The question here is at which shear strain between [001] and [100] the mean nearest-neighbour distance of AlGa2Sb2As (Imm2) reaches 2.584 Å, within 0.001 Å, and we answer it with SevenNet-0 calculations in SevenNet. Runs are only possible at the following settings: 0, +1.5, +3 and +4.5 %.

A first run at 0 % comes out at 2.598 Å. The first run used the setting at the very end of the range, and its result came out too high. That leaves only the settings on one side of it, so the next run used +3 %, which gave 2.589 Å. A straight line through the last two runs reaches the target at about +4.7 %. The nearest available setting is +4.5 %, and it gives 2.584 Å. The result is within the tolerance, which completes the search after three runs.

Taken together, the calculations above make up the following sequence of runs.

```
strain (%)  mean nearest-neighbour distance (Å)
0                                         2.598
3                                         2.589
4.5                                       2.584
```